Problem: find a crystal among 9 crystals that contain scandium with a maximum zone-centre phonon frequency without LO shift of 578.1 cm⁻¹, within 3.0 cm⁻¹. Method: calculate the maximum zone-centre phonon frequency without LO shift with PBE in the unnamed code, candidate by candidate.

From earlier calculations we know the mean nearest-neighbour distance of each candidate. These values are collected below.

| candidate | mean nearest-neighbour distance (Å) |
|---|---|
| Sc3BN4 (Cmc2_1) | 1.87 |
| YScGaN3 (C2/c) | 2.19 |
| NaSc2HgTe4 (P4/mmm) | 3.01 |
| ScAlGa4N6 (Cm) | 1.96 |
| Sc5InN6 (P2/m) | 2.25 |
| La2ScAlO6 (R3) | 2.07 |
| Y2Sc3GaN6 (R3) | 2.10 |
| ScAlO3 (R32) | 1.97 |
| Y2Sc2InN5 (C2/m) | 2.30 |

Earlier results for crystals that contain scandium show that those with a larger mean nearest-neighbour distance mostly have a lower maximum zone-centre phonon frequency without LO shift. This guides the choice.

1. We begin with ScAlGa4N6. Its maximum zone-centre phonon frequency without LO shift comes out as 659.1 cm⁻¹.
2. The result is above the target. We therefore turn to a crystal with a larger mean nearest-neighbour distance, namely Y2Sc3GaN6 (2.10 Å), and obtain 623.3 cm⁻¹.
3. A linear estimate based on the last two results points to a mean nearest-neighbour distance of about 2.28 Å. We take Y2Sc2InN5, whose mean nearest-neighbour distance of 2.30 Å is closest among those left, and get 577.6 cm⁻¹.

The search is therefore complete after three runs, and this crystal is the answer.